The question here is which of 12 films with (110) faces has an ionisation energy of 4.941 eV to within 0.100 eV. We calculate the ionisation energy candidate by candidate with PBEsol, using Quantum ESPRESSO. The crystal structures had been relaxed with PBE before these calculations. We start from the band gap values of the candidates, which earlier calculations have already provided.

```
candidate,crystal structure,film,band gap (eV)
SiGeO4(110),C222_1,15.2 Å,4.1
SiO2(110),I-4,18.8 Å,3.8
MgZnO2(110),P4/mmm,10.7 Å,1.2
SiC(110),zinc blende,"10.8 Å, H-capped",1.7
Y2Si2O7(110),C2/m,16.3 Å,4.2
MgO(110),zinc blende,9.8 Å,2.8
GaSb(110),–,"13 Å, Sb at the surface",0.4
HgTe(110),zinc blende,7.1 Å,0.7
In2Se3(110),Imm2,11.6 Å,1.2
PbSe(110),rock salt,13.1 Å,0.9
In3SbP2(110),–,"13 Å, Sb at the surface",0.3
Ga3Sb2As(110),–,"13 Å, As at the surface",0.4
```

For films with (110) faces, earlier results indicate that the ionisation energy is mostly higher where the band gap is larger. We rely on this when choosing candidates. Calculating In2Se3(110) first, we find an ionisation energy of 6.026 eV. To bring the result down, we pick a crystal with a smaller band gap, namely In3SbP2(110) (0.3 eV), and obtain 4.332 eV. Following a straight line through the previous two results, the target lies at a band gap of about 0.6 eV. We therefore take HgTe(110), whose band gap of 0.7 eV is closest among the rest, and obtain 5.007 eV. This meets the target of 4.941 eV within the tolerance, so the search ends with this crystal.